The task is to find a pressure for FeNi (P4/mmm). At that pressure, the maximum atomic spin moment should be 2.50 μB, within 0.01 μB. Calculations with PBE in FLEUR answer this. The settings at which a calculation may be performed are restricted to 0, 5, 10 and 20 GPa.

At 10 GPa, the first run yields 2.59 μB. Too high so far. One point cannot show the trend. The next run is at 5 GPa, and it gives 2.63 μB. A linear estimate from the last two runs points to about 21.2 GPa. The run at 20 GPa is the nearest possible. Its value is 2.50 μB. The target is 2.50 μB, and this is within the tolerance. We stop here.